**Which biaxial strain in the (11-20) plane gives Al2GaIn3N6 (P3m1) the strain normal to the plane I want**

At which biaxial strain in the (11-20) plane does the strain normal to the plane of Al2GaIn3N6 (P3m1) reach -1.642 %, within 0.200 %? I answered this with PBEsol calculations in VASP. Runs are possible at -2.4, -1.2, +1.2 and +2.4 % and at no other settings.

First run: -2.4 %, result 2.180 %. The result so far is too high. Since a crystal that is stretched in a plane usually gets thinner across it, I moved to +1.2 %, which gives -0.890 %. From a linear estimate over the last two runs, the target should be near +2.1 %. The nearest setting I can use is +2.4 %: -1.666 %. This meets the target of -1.642 % within the tolerance, and I stopped after three runs.